Value of the biaxial strain in the (001) plane for a chosen density in Ni3Au3Sn2 (Pm)

Calculations with MACE-MPA-0 in MACE are used to find the biaxial strain in the (001) plane that brings the density of Ni3Au3Sn2 (Pm) to 12.871 g/cm³, within 0.006 g/cm³. Calculations are available only at the following settings: -0.5, 0, +0.5 and +1 %.

Starting at 0 %, the value comes out as 12.832 g/cm³. Because stretching a crystal usually lowers its density and the value so far is too low, -0.5 % is the setting to try next. It gives 12.873 g/cm³. With this value inside the tolerance, the search is complete after two runs.